For Mg2ZnHgTe3S (Pmm2), we look for the biaxial strain in the (001) plane that gives a volume per atom of 29.61 Å³ within 0.02 Å³, using r2SCAN calculations in VASP 6.6.1. Runs are possible only at -1, -0.5, 0, +0.5 and +1 %, and the search therefore stays within this set.

The first run, at 0 %, gives 29.82 Å³.

So far the value is too high. We know that stretching a crystal usually gives it more volume. The next run therefore uses -1 % and returns 29.61 Å³. The value falls within the tolerance. We stop the search.